The question is at which share of S replaced by Se the volume per atom of ZnS (rock salt) reaches 17.272 Å³. A tolerance of 0.100 Å³ is allowed. Calculations with r2SCAN+rVV10 in the unnamed plane-wave code answer it. The available settings are 0, 16.7, 50, 83.3 and 100 %. No others can be used.

At 0 %, the first run yields 16.031 Å³. An extreme setting was tried first. The value there is too low. Only one direction is left open. Setting 50 % is run next. It yields 17.309 Å³.

The result is close enough to 17.272 Å³. No further run is needed. Interpolated between runs, the exact target of 17.272 Å³ lies near 48.6 %.